Finding the pressure that gives HfNiSi (half-Heusler) a chosen volume per atom

The pressure is varied until the volume per atom of HfNiSi (half-Heusler), calculated with r2SCAN in GPAW 26.7.0, lies within 0.1 Å³ of 15.2 Å³. Calculations are available only at 0, 2, 4 and 8 GPa.

At 0 GPa, the first run gives 15.9 Å³. 2 GPa comes next and gives 15.7 Å³. It was chosen because the value so far is too high and pressure lowers the volume per atom. The last two runs, joined by a straight line, point to about 7.0 GPa. At 8 GPa, the nearest available setting, the value is 15.2 Å³. This is within the tolerance, so the search ends after three runs.